The mean nearest-neighbour distance of Hf3TiB4 (Cmmm) should reach 2.322 Å, within 0.003 Å. The pressure needed for this is found from SevenNet-l3i5 calculations in SevenNet 0.13.0. Calculations are available only at the following settings: 0, 3, 6, 9 and 12 GPa.

The search begins at 0 GPa, with a result of 2.349 Å. The result is too high, and because pressure usually brings the atoms closer together, the next setting is 6 GPa. It yields 2.322 Å. The value falls inside the tolerance around the target, 2.322 Å, and the search ends.